Goal: find, among 10 crystals with the zinc-blende structure, a crystal whose band gap is 0.6 eV within 0.1 eV. Calculations use B3PW91 in PySCF, one candidate at a time. Before these calculations, all crystal structures had been relaxed with PBEsol. Below, each candidate with its mean atomic mass, which is known beforehand.

| candidate | mean atomic mass (u) |
|---|---|
| BAs | 42.9 |
| AlSb | 74.4 |
| SnC | 65.4 |
| GaAs | 72.3 |
| HgTe | 164.1 |
| CuCl | 49.5 |
| ZnTe | 96.5 |
| AlP | 29.0 |
| InSb | 118.3 |
| CdSe | 95.7 |

Within crystals with the zinc-blende structure, earlier results mostly pair a higher mean atomic mass with a smaller band gap. The selection follows this.

A first calculation on HgTe returns 0.0 eV. The result lies below the target, so the search moves to a lower mean atomic mass. InSb, at 118.3 u, gives 0.6 eV. Close enough to 0.6 eV. This crystal is the one, found after two runs.